The task is to find the share of Ba replaced by Ca for which the mean nearest-neighbour distance of BaZrO3 (I4/mcm) equals 2.2158 Å, allowing 0.0070 Å. Runs are done with LDA in SIESTA. Only 0, 25, 50, 75 and 100 % can be run, and nothing else is available.

Starting at 0 % gives 2.2304 Å.

An end setting was used first and its value is too high. Only one side is left to search, and 50 % comes next, with 2.1785 Å.

A straight line through the last two runs reaches the target at about 14 %. Nearest available setting is 25 %, which gives 2.1941 Å.

Result: no setting found. 0 % and 25 % bracket the target of 2.2158 Å but both miss it by more than the tolerance, and no setting lies between them. Best is 0 % (2.2304 Å). Linear estimate for the target: about 10 %.